This section determines the biaxial strain in the (110) plane for which KInTe2 (I4/mcm) attains a density of 4.643 g/cm³, to within 0.010 g/cm³, using PET-MAD-S 1.6 calculations in UPET 0.3.1. Only the settings 0, +1.5, +3 and +4.5 % are available for the runs.

At 0 %, the first run gives a value of 4.848 g/cm³.

Stretching a crystal usually lowers its density, as is known from physics. With the current value too high, this fixes the side on which the next setting lies, and +3 % was therefore run. Its result was 4.649 g/cm³. With this result the target of 4.643 g/cm³ is met within the tolerance, and the search ends.